## Selecting films that contain scandium by ionisation energy

This entry searches 16 films that contain scandium for an ionisation energy of 2.606 eV within 0.200 eV. Each candidate is calculated in turn with PBE in SIESTA.

The following values of band gap come from earlier calculations on the candidates.

| candidate | crystal structure | film | band gap (eV) |
|---|---|---|---|
| Y2ScAlN4(11-20) | R-3m | 8.2 Å | 0.47 |
| Y2ScInN4(100) | I-4m2 | 4.8 Å | 1.13 |
| Y2ScNbO7(010) | Cm | 14.4 Å | 3.70 |
| ScInO3(100) | C2/m | 11.5 Å | 1.86 |
| ScAlN2(11-20) | P3m1 | 8.4 Å | 2.23 |
| Y2ScBiN4(11-20) | – | 8 Å, Bi at the surface | 1.42 |
| Sc2BiN3(010) | Immm | 7.2 Å | 0.47 |
| Sc2Al2InN5(110) | C2/m | 5.9 Å | 0.58 |
| ScTaO4(010) | C2/c | 10.8 Å | 3.59 |
| LaYSc2In2N6(110) | – | 10 Å, La at the surface | 0.50 |
| YScInN3(11-20) | P3m1 | 8.4 Å | 0.78 |
| LaLu2ScO6(11-20) | – | 8 Å, Sc at the surface | 2.71 |
| CuScO2(11-20) | P6_3/mmc | 6.5 Å | 2.42 |
| Sc2Si2O7(110) | C2/m | 10.3 Å | 4.03 |
| YSc2InN4(100) | I-4m2 | 11.7 Å | 0.87 |
| ScGaO3(100) | C2/m | 6.3 Å | 3.55 |

Earlier results for films that contain scandium show that those with a larger band gap mostly have a higher ionisation energy. This trend guides the choice of candidates, and it applies only to films that contain scandium. The search begins with CuScO2(11-20), whose ionisation energy comes out at 4.455 eV. The result exceeds the target. Next is YScInN3(11-20), whose band gap is smaller at 0.78 eV, and it gives 3.299 eV. Too high: the search moves to a smaller band gap, choosing Y2ScAlN4(11-20) (0.47 eV). The result is 2.661 eV. The value lies within the tolerance, so this crystal is the answer to the search.